**Finding the pressure that gives MgO (rock salt) the mean nearest-neighbour distance we want**

We now use VASP and r2SCAN+D4 to find out at what pressure the mean nearest-neighbour distance of MgO (rock salt) comes to 2.0804 Å, allowing a tolerance of 0.0009 Å. You cannot pick any setting you like, though. A run can be carried out at 0, 1.5, 3 and 4.5 GPa only.

At 0 GPa, the first run comes out at 2.0924 Å. At the moment the value is too high. It helps to recall that pressure usually brings the atoms closer together. Following this, we choose 1.5 GPa, and the result is 2.0864 Å.

A straight line through the last two runs reaches the target at about 3.0 GPa. The nearest setting available is 3 GPa, which gives 2.0807 Å. This is near enough to 2.0804 Å, so we stop after three runs.